This section traces a search for the shear strain between [001] and [110] at which the isotopically pure lattice thermal conductivity at 300 K of GaSb (zinc blende) equals 28.05 W/(m K), within 0.10 W/(m K), based on PET-OMAD-S calculations performed in UPET. No settings other than 0, +1.2, +2.4 and +3.6 % were considered in the runs.

We begin at 0 %, where the calculation yields 28.84 W/(m K).

With the extreme setting already giving too high a value, the search can only proceed in one direction. The next run therefore uses +1.2 %, and the value it gives is 28.00 W/(m K).

That result is close enough to the target, so no further runs are needed. In total the search took two runs.

Between the calculated points, exactly 28.05 W/(m K) corresponds to roughly +1.13 %.